The band gap of ZrHf2Se2S4 (single layer) as the strain along a shortest lattice vector under uniaxial stress is varied

The aim was a band gap of 1.025 eV for ZrHf2Se2S4 (single layer), within 0.008 eV, by varying the strain along a shortest lattice vector under uniaxial stress. Calculations used PBE in GPAW 26.7.0 with local orbitals. Before these calculations, the structures were relaxed with r2SCAN. Only 0, +0.8, +1.6 and +3.2 % are available as settings for the runs.

A first calculation at 0 % yields 0.865 eV. The result of the first run was too low. That run used a setting at the end of the range, so only one side was left to search. With +1.6 %, the value was 0.993 eV.

We went further in the same direction, to +3.2 %. This gives 1.026 eV. This meets the target within the tolerance. The search required three runs.